Exercise: at which pressure does the effective electron mass of Ga2B2AsN3 (Pmm2) reach 0.404 mₑ, within 0.002 mₑ? We answer this with LDA calculations in CP2K. Consider only 0, 2, 4, 6 and 8 GPa, since runs at any other setting are not possible here.

The run at 0 GPa returns 0.506 mₑ.
At the outermost setting the value is too high. The remaining candidates all lie on one side, and the next is 2 GPa. This run gives 0.450 mₑ.
From the last two runs, a linear estimate gives 3.6 GPa. The run at the nearest setting, 4 GPa, yields 0.424 mₑ.
A straight line through the last two runs reaches the target at about 5.5 GPa. The nearest available setting is 6 GPa, which gives 0.410 mₑ.
The last step went the right way but not far enough. The next run is at 8 GPa, further on, and gives 0.405 mₑ.
The result is within the tolerance of the target value, so no further run is needed. The search took five runs.

All runs are tabulated below in the order performed.

| pressure (GPa) | electron mass (mₑ) |
|---|---|
| 0 | 0.506 |
| 2 | 0.450 |
| 4 | 0.424 |
| 6 | 0.410 |
| 8 | 0.405 |